Volume per atom of HfTiSi2 (P2_1/m) as a function of biaxial strain in the (100) plane

Target: a volume per atom of 16.271 Å³ ± 0.040 Å³ for HfTiSi2 (P2_1/m), by adjusting the biaxial strain in the (100) plane. Calculations: MACE-MPA-0, MACE 0.3.16. Runs are only possible at the settings 0, +1, +2 and +3 %.

The first run, at +2 %, gives 16.488 Å³.

The value so far is too high. Since stretching a crystal usually gives it more volume, the next setting is 0 %, which gives 16.015 Å³.

A straight line through the last two runs reaches the target at about +1.1 %. The nearest available setting is +1 %, which gives 16.250 Å³.

With this result inside the tolerance, the search is complete.